The question is which strain along [100] under uniaxial stress brings the transverse strain of Ba2ZrTiO6 (Pmm2) to −0.22 %, within 0.04 %. Calculations with PET-OMat-S in UPET 0.3.1 answer it. The available settings are limited to -1.6, -0.8, +0.8 and +1.6 %.

First run, at −1.6 %: 0.46 %. The result so far is too high, and a crystal that is stretched in one direction usually shrinks across it. This points to +0.8 %, which gives −0.20 %. The run at +0.8 % meets the target of −0.22 % with −0.20 %, after two runs.